### Biaxial strain in the (100) plane needed for a chosen volume per atom in GdTaO4 (P2/c)

The aim here is to find the biaxial strain in the (100) plane at which GdTaO4 (P2/c) has a volume per atom of 13.073 Å³, give or take 0.050 Å³. Each run uses PBEsol in VASP. Runs can be done only at 0, +1.5, +3 and +4.5 %, and at no other settings.

At +3 %, the first result is 12.926 Å³.

So far the result is too low, and stretching a crystal usually gives it more volume. That points to +4.5 %, and the run there gives 13.160 Å³. The search ends without a match. The target of 13.073 Å³ falls between the results for the neighbouring settings +3 % and +4.5 %, and both miss the tolerance. +4.5 % comes closest with 13.160 Å³. Interpolating linearly puts the target at roughly +3.9 %.